We used VASP with r2SCAN to work out which biaxial strain in the (0001) plane gave TiMnO3 (R3c) a strain normal to the plane of 1.355 %, allowing 0.300 % either way. Only the settings -3, -1.5, +1.5 and +3 % are admissible for the calculations.

We opened with a run at +1.5 %. It returned -1.295 %. At this point the value was too low. We knew that a crystal that is stretched in a plane usually gets thinner across it, so we moved to -1.5 %, which gave 1.479 %. This result was close enough to the target of 1.355 %, and the search ended after two runs.